**Finding a crystal with a specified work function among films that contain tellurium**

The search is for a crystal among 10 films that contain tellurium whose work function is 4.262 eV within 0.040 eV. Calculations with PBEsol in GPAW 26.7.0 are done for one candidate at a time. Earlier calculations provide mean nearest-neighbour distance for all candidates, as summarised below.

| candidate | crystal structure | film | mean nearest-neighbour distance (Å) |
|---|---|---|---|
| Al2GaInTe3Se(010) | Immm | 14.6 Å | 2.81 |
| AlAuTe2(11-20) | R3m | 6.7 Å | 2.61 |
| MnTe(110) | – | 10 Å, Mn at the surface | 2.72 |
| TaTe2(010) | C2/m | 7.2 Å | 2.64 |
| CsTaTe3(10-10) | P6_3/mmc | 6.9 Å | 2.98 |
| CdSnTe2(11-20) | R-3m | 6.5 Å | 2.90 |
| Sn3Te2Se(010) | C2/m | 19.7 Å | 2.94 |
| ZnCuTe2(11-20) | P3m1 | 4.1 Å | 2.46 |
| ReTeS(001) | F-43m | 15.1 Å | 2.46 |
| PtTe2(11-20) | CdI2 type | 4.1 Å | 2.55 |

Among films that contain tellurium, work function mostly falls as mean nearest-neighbour distance rises according to earlier results. This trend was used to pick the next candidate.

For TaTe2(010), taken as the first candidate, 4.940 eV is obtained. The value is too high. A candidate with a larger mean nearest-neighbour distance, Sn3Te2Se(010) at 2.94 Å, was calculated next and yields 4.285 eV. The search therefore stops here, since this is the crystal that was sought.